This part looks for the biaxial strain in the (001) plane that gives KNi2Se2 (I4/mmm) a mean nearest-neighbour distance of 2.568 Å, within 0.001 Å. All runs use PET-MAD-S 1.6 in UPET. Calculations are only available at the following settings: -2, -1, 0, +1 and +2 %.

To begin with, we calculate at 0 % and get 2.565 Å. So far the result is too low. We know that stretching a crystal usually moves its atoms apart, and that points the search toward +2 %. The run with +2 % gave 2.572 Å. The linear estimate from the last two runs is about +0.9 %. The nearest setting we can use is +1 %, and it gives 2.568 Å. That is within the tolerance, so the search stops here.